The aim is to find which of 10 crystals of space group I-42d has a mean nearest-neighbour distance of 2.32 Å to within 0.04 Å. Candidates are taken one at a time and calculated with r2SCAN in VASP 6.6.1.

We start from the known mean atomic mass of each candidate, listed here.

```
candidate  mean atomic mass (u)
Cu2TeS                     71.7
Cd2TeSe                   107.8
AlInP2                     50.9
GePbH2O4                   43.2
Zn2SiO4                    31.8
Si2BP                      24.5
CO2                        14.7
CdSiAs2                    72.6
Cd2GeO4                    51.6
Al2TeC                     48.4
```

Earlier results suggest a useful rule for crystals of space group I-42d: those with a higher mean atomic mass mostly have a larger mean nearest-neighbour distance. The search followed this rule.

1. The first candidate is CO2, and its mean nearest-neighbour distance comes out as 1.39 Å.
2. To bring the value up, we take CdSiAs2, which has a higher mean atomic mass (72.6 u). This gives 2.44 Å.
3. A straight-line estimate through the latest two results gives a mean atomic mass of about 66.0 u. Of the candidates not yet calculated, Cu2TeS lies nearest, at 71.7 u, and yields 2.31 Å.

That matches the target of 2.32 Å, and the search stops after three runs.